Which of 13 crystals that contain aluminium has a volume per atom of 25.294 Å³, within 0.700 Å³? The search answers this by calculating one candidate at a time with PBE in CP2K. The mean atomic mass is known for all candidates. The table lists it.

| candidate | mean atomic mass (u) |
|---|---|
| AlGa2BP4 (P-42m) | 37.64 |
| TaAlO4 (P-4m2) | 45.32 |
| Al4Sb3P (Pmm2) | 63.02 |
| AlGa2AsN4 (P-42m) | 37.17 |
| AlGaSbAs (P3m1) | 73.35 |
| ZrAlIn2BO6 (R3m) | 41.33 |
| Al5NiW2 (P4/mmm) | 70.16 |
| Al2GeO5 (Pnma) | 25.82 |
| Nb3Al2Mo3 (R32) | 77.57 |
| AlAg (P4/nmm) | 67.43 |
| Al2CuPd (P-3m1) | 55.98 |
| Al6Cu2Ru (I4/mmm) | 43.34 |
| AlTlSbP (P3m1) | 96.02 |

Within crystals that contain aluminium, the volume per atom is mostly larger where the mean atomic mass is higher. This rule from earlier results directs the search.

1. TaAlO4 is calculated first. It gives 9.984 Å³.
2. This result is too low. A crystal with a higher mean atomic mass is therefore next. This is AlTlSbP, with a mean atomic mass of 96.02 u. It gives 28.929 Å³.
3. This is above the target. The next crystal is Nb3Al2Mo3, whose mean atomic mass of 77.57 u is lower. It gives 16.524 Å³.

The mean atomic mass of the wanted crystal is expected between 77.57 u and 96.02 u. This follows from the results so far and the rule used in the search. No untried candidate falls between these values. The search closes after three runs. The nearest result is that of AlTlSbP, at 28.929 Å³.